For Al2Cu (I4/mmm) we seek the pressure that brings its Fermi velocity to 11.262 ×10⁵ m/s, allowing a tolerance of 0.020 ×10⁵ m/s. The calculations are run with PBE in Elk. The crystal structures had been relaxed beforehand with PBEsol. Runs are available at 0, 3, 6, 9 and 12 GPa only, so the answer must be sought among these settings.

We begin at 0 GPa and obtain 11.394 ×10⁵ m/s. The opening run, at an extreme setting, gave too high a value. That leaves settings on a single side. Next is 6 GPa, with a result of 11.154 ×10⁵ m/s. From a linear estimate, about 3.3 GPa should hit the target. The closest available setting is 3 GPa, and its result is 11.264 ×10⁵ m/s. This meets the target of 11.262 ×10⁵ m/s within the tolerance, and the search ends after three runs.